The question is at which biaxial strain in the (0001) plane the band gap of LiTi2BiO6 (R3) reaches 3.01 eV, within 0.01 eV. We answer it with r2SCAN calculations in the unnamed plane-wave code. The runs can only be carried out at the following settings: -2, -1, 0, +1 and +2 %.

We start at 0 % and obtain 3.06 eV.

The result lies above the target. Since one run gives no direction, we probe at -1 % and get 3.01 eV.

With this, the target of 3.01 eV is met within the tolerance, and the search stops.